For Mg2FeH6 (Fm-3m), the pressure is sought at which the lattice parameter a comes to 6.130 Å, within 0.020 Å. Each run is a calculation with PBEsol in VASP. The set of settings at which calculations were possible is limited to 0, 5, 10 and 20 GPa.

The starting point is 0 GPa, for which the calculation returns 6.336 Å. At this stage the result is too high. It is known that pressure usually shortens the lattice parameters, and the search therefore moves to 5 GPa. This setting gives 6.224 Å. On a linear estimate from the last two points, the target should be reached at roughly 9.2 GPa. At 10 GPa, the nearest setting available, the calculation gives 6.133 Å. With this result inside the tolerance, the search is complete after three runs.